Calculations with PET-OMat-S in UPET determine which biaxial strain in the (0001) plane brings the volume per atom of GaCuO2 (R-3m) to 11.81 Å³, within 0.03 Å³. For this search, runs are limited to -1.2, 0, +1.2 and +2.4 %.

The search starts at +1.2 %, which gives 11.60 Å³.

So far the result is too low. It is known that stretching a crystal usually gives it more volume. The next setting is therefore +2.4 %, and it yields 11.82 Å³.

This meets the target of 11.81 Å³ within the tolerance, and the search is complete after two runs.